The aim was a band gap of 1.44 eV for GaP (zinc blende), within 0.03 eV, by varying the biaxial strain in the (001) plane. Calculations used PBE in CP2K. Only -0.8, 0, +0.8 and +1.6 % are available as settings for the runs.

The run at +1.6 % gives 1.24 eV. An extreme setting was tried first. It gave a value that was too low, which left settings on one side only. The second run, with 0 %, gave 1.49 eV. The results at 0 % and +1.6 % bracket the target. A run at +0.8 %, between them, gives 1.36 eV. The target of 1.44 eV lies between the results for 0 % and +0.8 %. These settings are neighbours. Neither result is within the tolerance, so the search ends without a match. The closest result, 1.49 eV, came from 0 %. Interpolating linearly between the two gives about +0.31 %.

All runs described above are collected in the following table, in order.

| strain (%) | band gap (eV) |
|---|---|
| 1.6 | 1.24 |
| 0 | 1.49 |
| 0.8 | 1.36 |